We sought the strain along [110] under uniaxial stress at which the volume per atom of Zn2InCuS4 (I-42m) reaches 20.02 Å³, within 0.01 Å³, using PBEsol calculations in the unnamed plane-wave code. Calculations are available only at 0, +0.8, +1.6 and +2.4 %.

We started at +1.6 % and obtained 20.07 Å³.

So far the result is too high. It is known that stretching a crystal usually gives it more volume. The search therefore moves to 0 %. There the value is 19.96 Å³.

A linear estimate from the last two runs places the target near +0.87 %. We used the nearest available setting, +0.8 %, and obtained 20.02 Å³.

This meets the tolerance. In total, the search required three runs.